Worked exercise: using PBEsol in VASP, determine the share of Nb replaced by Ta for which the lattice parameter c of NbN (NiAs type) equals 5.507 Å to within 0.001 Å. It should be borne in mind that the computations are limited to 0, 5.56, 12.5 and 25 %.

Starting at 25 %, the result is 5.519 Å. The opening run, at an extreme setting, gave too high a value. That leaves settings on a single side. Next is 12.5 %, with a result of 5.514 Å. The direction was correct but the distance too small, so 0 % comes next, giving 5.503 Å. From a linear estimate, about 4.5 % should hit the target. The closest available setting is 5.56 %, and its result is 5.507 Å. That result is close enough to the target of 5.507 Å, and the search ends after four runs.